Here we search for the biaxial strain in the (001) plane that brings the minimum direct gap of CaZnO2 (P-4m2) to 1.84 eV within 0.01 eV, using PBEsol in Quantum ESPRESSO. We can only run the calculation at the following settings: -1.5, -0.75, 0, +0.75 and +1.5 %.

The starting run at +1.5 % comes out at 1.76 eV.

With the first run at one end of the range giving too low a value, the search can only continue toward the other end. The next step is 0 %, which yields 1.89 eV.

Drawing a straight line through the last two points, we expect the target at about +0.58 %. At +0.75 %, the nearest setting we can use, the result is 1.84 eV.

This matches the target of 1.84 eV within the tolerance, so the search stops after three runs.